## Tuning the density of MgZn4O5 (C2/m) by biaxial strain in the (001) plane

Goal: find the biaxial strain in the (001) plane at which the density of MgZn4O5 (C2/m) equals 6.367 g/cm³ to within 0.005 g/cm³. Method: PBEsol calculations in the unnamed code. For this question, the set of allowed settings is fixed: -1.5, -1, -0.5 and 0 %.

Run 1 is at 0 % and gives 6.306 g/cm³.

At this point the result is too low. It is known that stretching a crystal usually lowers its density. Applying this, the next setting is -0.5 %, and the run gives 6.338 g/cm³.

A straight line through the last two runs reaches the target at about -0.95 %. The nearest available setting is -1 %, and it gives 6.370 g/cm³.

This result is within the tolerance, and the search ends after three runs.